# Picking one crystal from crystals that contain antimony by its minimum optical phonon frequency

Goal: find which of 11 crystals that contain antimony has a minimum optical phonon frequency of 65.3 cm⁻¹, within 1.0 cm⁻¹. The minimum optical phonon frequency is calculated for one candidate at a time with r2SCAN in the unnamed code.

Known mean atomic mass of each candidate:

```
candidate	structure	mean atomic mass (u)
In7Au4Sb	P-43m	143
In2SbN	P-4m2	91
MgGeSb2	I-42d	85
NaSbO3	cubic perovskite	39
LaZnSbSe	P4/nmm	101
In3Sb2As	Imm2	110
Al7Sb6As	R3m	71
Sr2Ca2Sb2O	Imm2	74
K2TaSbO6	P4/mmm	48
Ga5SbAs4	Imm2	77
InSbAsN	P3m1	81
```

Earlier results for crystals that contain antimony show that those with a higher mean atomic mass mostly have a lower minimum optical phonon frequency. This guides the choice. Starting with Al7Sb6As: 32.1 cm⁻¹. To raise the result, the next crystal has a lower mean atomic mass: NaSbO3, at 39 u. Its calculation gives 98.7 cm⁻¹. Following a straight line through the last two results, a mean atomic mass of about 55 u should fit. K2TaSbO6, with 48 u, is the nearest remaining and gives 65.6 cm⁻¹. Found after three runs: this crystal is within the tolerance of the target value.